**Search among crystals that contain aluminium for a given formation energy**

Target: a formation energy of -2.712 eV/atom, within 0.100 eV/atom, among 14 crystals that contain aluminium. Each candidate is calculated in turn with PBEsol in VASP 6.6.1.

Values of volume per atom from earlier calculations are given for each candidate in the table below.

\begin{tabular}{lrr}
\hline
candidate & structure & volume per atom (Å³) \\
\hline
Zr2AlP & Pmn2\_1 & 17.5 \\
Al3Cu4 & I4/mmm & 12.8 \\
Al3RhIr2 & P4/mmm & 13.3 \\
ScAlO3 & cubic perovskite & 9.4 \\
LaAlO3 & P2\_1/m & 13.9 \\
AlIn7Sb3As2P3 & Pm & 28.7 \\
AlAg2Ir2As & P4mm & 16.6 \\
Al5BP3N3 & Cm & 13.8 \\
Al3Ga2Sb4P & R3m & 27.1 \\
AlGa2In2P5 & Cm & 22.1 \\
Al2B2SbN3 & P3m1 & 11.1 \\
TaAl3O7 & C222\_1 & 10.0 \\
GaAl3As4 & Cm & 22.9 \\
Ti2AlPt & I4/mmm & 15.2 \\
\hline
\end{tabular}

Previous results for crystals that contain aluminium indicate that a larger volume per atom mostly comes with a higher formation energy. Candidates were chosen with this in mind.

1. A first calculation, for Ti2AlPt, gives -0.710 eV/atom.
2. Too high. Next comes TaAl3O7, whose volume per atom is smaller (10.0 Å³). Result: -2.684 eV/atom.

With this, a crystal matching the target of -2.712 eV/atom is identified. The search ends here.